Using PBEsol in VASP, we calculate the defect formation energy of 11 point defects in crystals that contain hafnium one by one until one comes within 0.3 eV of 2.8 eV. Earlier calculations give the outward shift of the neighbours for each candidate:

```
candidate   crystal structure                                                               defect  mean outward shift of neighbours (Å)
Hf3TiNbC5                 R3m                            C vacancy (site 4 of 5), cell of 29 atoms                                 0.084
HfTiCN                    R3m                                          N vacancy, cell of 27 atoms                                 0.073
HfTiCO                    R3m                                  Ti-on-Hf antisite, cell of 28 atoms                                -0.033
Hf3TiC4                  Pmmm                    Ti-on-Hf antisite (site 2 of 2), cell of 32 atoms                                -0.039
HfZn2SnO6                  R3                                  Sn-on-Hf antisite, cell of 40 atoms                                 0.005
Ba3HfPb2O9             P4/mmm                           Ba vacancy (site 1 of 2), cell of 29 atoms                                 0.117
Hf2TiNiSi8                 Pm                 Si vacancy (next to 2 Ni and 2 Si), cell of 23 atoms                                -0.234
Zr2HfTiN4                Pmm2                            N vacancy (site 1 of 4), cell of 31 atoms                                 0.083
HfTi3O8                  P2/m                           Ti vacancy (site 1 of 2), cell of 23 atoms                                 0.294
ZrHfO4                   P2_1                                  Zr-on-Hf antisite, cell of 24 atoms                                 0.015
HfTiN2                 P4/mmm  Ti vacancy, +2% biaxial strain in the (001) plane, cell of 31 atoms                                 0.115
```

Earlier results for point defects in crystals that contain hafnium show that those with a larger outward shift of the neighbours mostly have a higher defect formation energy. We use that to pick the next candidate.

The first candidate, the C vacancy in Hf3TiNbC5, gives 1.2 eV. Too low, so the next candidate should have a larger outward shift of the neighbours. We take the Ba vacancy in Ba3HfPb2O9 (0.117 Å) and get 9.0 eV. Too high, so the next candidate should have a smaller outward shift of the neighbours. We take the Ti vacancy in HfTiN2 (0.115 Å) and get 2.8 eV. The result falls inside the tolerance, so this crystal is the one we were after.